Using PET-OMat-S in UPET 0.3.1, I searched for the share of Si replaced by Sb at which the distance to the site's neighbours of Si2GeN4 (Pm) equals 1.991 Å, within a tolerance of 0.004 Å. Runs are possible only at the following settings: 0, 8.33, 12.5 and 25 %.

The first run, at 0 %, gave 1.764 Å.

12.5 % was tried next, because the first run, made at the end of the range of settings, gave a value that was too low and left candidates on one side only. It gave 1.999 Å.

With the target between the values at 0 % and 12.5 %, I chose 8.33 % in between. It gave 1.989 Å.

With this result the target is met within the tolerance, after three runs.

For completeness, the table below gives every run, in the order in which it was carried out.

```
share replaced (%)  mean distance to neighbours (Å)
0                                             1.764
12.5                                          1.999
8.33                                          1.989
```